**Finding the thickness of a film with (11-20) faces that gives NbS (WC type) a set work function**

GPAW calculations with r2SCAN guide the search. The target is a work function of 3.946 eV for NbS (WC type), within 0.009 eV. We vary the thickness of a film with (11-20) faces. Only a fixed set of settings is available: 4.9, 6.5, 8.2 and 9.8 Å.

At 6.5 Å the calculation gives 3.972 eV. The value is too high. One run does not show which way to go, so we try 8.2 Å. It gives 4.032 eV. Wrong direction. We switch to 4.9 Å on the other side and get 3.941 eV. This is close enough. We end the search here.